### Matching a set density within crystals that contain sulfur

We look among 14 crystals that contain sulfur for one whose density is 4.73 g/cm³, to within 0.10 g/cm³. Each candidate is calculated separately with PBEsol in VASP 6.6.1. The table lists the known mean atomic mass of each candidate.

| candidate | mean atomic mass (u) |
|---|---|
| Cd3SeS2 (I4/mmm) | 80.05 |
| CrS2 (Pa-3) | 38.71 |
| Ti2SO (Imm2) | 35.95 |
| AlIn3S4 (Pm) | 62.46 |
| Hg4Te2SeS (Pmm2) | 146.07 |
| K6HS2Cl (C2) | 33.52 |
| Zn2Cd2TeSe2S (R3m) | 84.15 |
| NaCu4S4 (P-3m1) | 45.05 |
| WSb2S6 (Aea2) | 68.86 |
| Ti4CdP4S (I4/mmm) | 45.98 |
| CdAg2GeS4 (Pmn2_1) | 66.13 |
| K2Y2S3O (Pm) | 46.02 |
| Na3LiGa4S8 (P-4) | 38.21 |
| InGeSbS4 (I-4m2) | 62.49 |

The choice is guided by earlier results for crystals that contain sulfur, in which a higher mean atomic mass mostly meant a higher density.

The first crystal calculated is Na3LiGa4S8. Result: 2.88 g/cm³. Below target. Next is WSb2S6, with a higher mean atomic mass of 68.86 u. Result: 4.97 g/cm³. A linear estimate puts the required mean atomic mass at about 65.34 u. Among the remaining crystals CdAg2GeS4, at 66.13 u, is nearest. Its result is 4.93 g/cm³. Above target. Next is AlIn3S4, with a lower mean atomic mass of 62.46 u. Result: 4.63 g/cm³. That settles it. This crystal is the one looked for.